Goal: which of 12 crystals that contain gallium has a band gap of 0.77 eV, within 0.09 eV? Band gap calculated one candidate at a time, with LDA in GPAW. Earlier calculations give the mean nearest-neighbour distance of each candidate. They are listed below.

| candidate | structure | mean nearest-neighbour distance (Å) |
|---|---|---|
| Ga3InP4 | P-4m2 | 2.38 |
| Ga2Ge2S5 | P-3m1 | 2.48 |
| Ga3As2P | I-4m2 | 2.40 |
| AlGa3P4 | Amm2 | 2.35 |
| V3Ga | Pm-3n | 2.41 |
| Ga2O3 | R-3 | 1.94 |
| GaAuTeSe | I2_12_12_1 | 2.52 |
| GaBN2 | Pmm2 | 1.54 |
| GaInSeS | P6_3mc | 2.47 |
| GaInBiAs | P3m1 | 2.55 |
| CaGaGeH | P3m1 | 2.08 |
| Ga4C | P-43m | 2.04 |

Among crystals that contain gallium, earlier results link a larger mean nearest-neighbour distance to a smaller band gap in most cases. The choice follows this.

First candidate: GaAuTeSe. Band gap: 0.00 eV. This is below the target, so a crystal with a smaller mean nearest-neighbour distance is next: Ga3InP4, with 2.38 Å. It gives 1.28 eV. From the last two results, a straight line points to a mean nearest-neighbour distance of about 2.44 Å. Ran V3Ga (2.41 Å): 0.00 eV. Too low a result points to a smaller mean nearest-neighbour distance, and Ga3As2P, at 2.40 Å, is calculated next, yielding 0.85 eV. That matches the target of 0.77 eV. This is the crystal we looked for.